Among 13 crystals of space group P-3m1, the one with an effective hole mass of 1.16 mₑ, within 0.07 mₑ, is sought. The effective hole mass is calculated for one candidate at a time with PBEsol in GPAW. The following table lists the band gap of the candidates as determined in earlier calculations.

```
candidate	band gap (eV)
LaAl2BiO6	2.09
CaCu2Te2	0.92
CaBe2As2	0.58
Ce2HfO6	1.72
LuYAl2O6	3.47
CaMg2P2	1.27
Cs2NaBr3	3.99
CaCu2Se2	0.66
Ca2MgS3	2.35
MgAl2C2	1.65
Cs3SnPb2Br9	0.93
CaCu2S2	1.15
Ba3ZrPb2O9	1.03
```

Candidates were chosen with reference to earlier results for crystals of space group P-3m1, which show that a larger band gap mostly goes with a larger effective hole mass.

The search is started with Cs3SnPb2Br9, which gives 0.09 mₑ. As the value falls short of the target, a candidate with a larger band gap is chosen, namely Ca2MgS3 (2.35 eV), which yields 0.50 mₑ. With the result below the target, LuYAl2O6 is selected next for its larger band gap of 3.47 eV. This yields 1.22 mₑ. As this value lies within the tolerance of the target, the search among the crystals was concluded with this candidate.